You vary the biaxial strain in the (010) plane for Ba2TiSnO6 (Pmm2) until its band gap comes to 2.173 eV within 0.010 eV. The calculations run in GPAW with PBEsol. Only the settings -0.5, 0, +0.5 and +1 % are available for runs.

At -0.5 %, the first calculation yields 2.194 eV. The first value is too high, and the setting behind it already lies at the edge of the range. The remaining candidates all lie on one side, and 0 % comes next. It yields 2.140 eV. No setting reaches the target of 2.173 eV. The neighbouring settings -0.5 % and 0 % give results on either side of it, but neither lies within the tolerance. The closer one is -0.5 %, with 2.194 eV. A straight line between the two results crosses the target at about -0.31 %.